### The mean nearest-neighbour distance of TiSn2Se6 (single layer) as a function of biaxial strain in its plane, with a search for a target value

The question is which biaxial strain in its plane brings the mean nearest-neighbour distance of TiSn2Se6 (single layer) to 2.6696 Å within 0.0020 Å. I calculate this with PET-OMat-S in UPET. My calculations cover 0, +1, +2 and +4 % and nothing else.

The first run, at 0 %, gives 2.6551 Å. Because stretching a crystal usually moves its atoms apart and the current value is too low, the next setting to try is +2 %. It gives 2.6706 Å.

This falls within the tolerance, so I ended the search. Interpolating between the runs, I estimate that exactly 2.6696 Å lies at about +1.87 %.